Searching crystals of space group I-4m2 for a chosen maximum zone-centre phonon frequency without LO shift

We searched 11 crystals of space group I-4m2 for one with a maximum zone-centre phonon frequency without LO shift of 263 cm⁻¹, within 20 cm⁻¹, computing the maximum zone-centre phonon frequency without LO shift of each candidate in turn with PET-MAD-S 1.6 in UPET.

Earlier calculations give the volume per atom of each candidate, listed below.

```
candidate	volume per atom (Å³)
Mg3Hg2S5	24.04
TaWO4	11.38
SnAs2Te2S2	25.34
MgCd4Te3Se2	31.96
Ti4CN2	10.99
YSnSbS4	24.96
Al2GaBiAs2	25.75
SnSb2Te2S2	28.42
ZrHfNb2N4	11.36
SnBi2Te2S2	29.79
Ga2InSb3	30.90
```

Since crystals of space group I-4m2 with a larger volume per atom have mostly shown a lower maximum zone-centre phonon frequency without LO shift in earlier results, the candidates are chosen with this in mind. A first calculation for SnBi2Te2S2 yields a maximum zone-centre phonon frequency without LO shift of 228 cm⁻¹. The result is under the target, so the next choice was SnSb2Te2S2, with its smaller volume per atom of 28.42 Å³. It gives 224 cm⁻¹. Against the rule of thumb, SnSb2Te2S2 took the value further from the target, which shows that the volume per atom alone does not decide the outcome. The search went on. Since the result is too low, we chose SnAs2Te2S2, whose volume per atom is smaller at 25.34 Å³, and obtained 240 cm⁻¹. As this falls short of the target, we moved to Mg3Hg2S5, a crystal with a smaller volume per atom (24.04 Å³), which gives 382 cm⁻¹. A linear estimate from the last two results points to a volume per atom of about 25.13 Å³. Among those left, YSnSbS4 (24.96 Å³) is closest, with a result of 263 cm⁻¹. That is close enough to the target, 263 cm⁻¹, and the search ends with this crystal after five runs.